### Determination of the pressure at which Te (R-3) attains a specified lattice parameter c

At which pressure does the lattice parameter c of Te (R-3) come to 4.6758 Å, to within 0.0200 Å? This is answered here by r2SCAN calculations using VASP 6.6.1. Calculations are available only at the settings 0, 0.5, 1 and 2 GPa.

The initial run is carried out at 0 GPa and gives 5.0770 Å. Because pressure usually shortens the lattice parameters, a value that is too high indicates on which side the search should continue. Accordingly, 1 GPa is tried next, and 4.8197 Å is obtained. A linear estimate from the last two results places the target near 1.56 GPa. The closest setting available is 2 GPa, which yields 4.6709 Å. The tolerance is met, and no further runs are needed. In all, three runs were made.

A complete record of the runs, arranged in the order of execution, is given in the table below.

| pressure (GPa) | c (Å) |
|---|---|
| 0 | 5.0770 |
| 1 | 4.8197 |
| 2 | 4.6709 |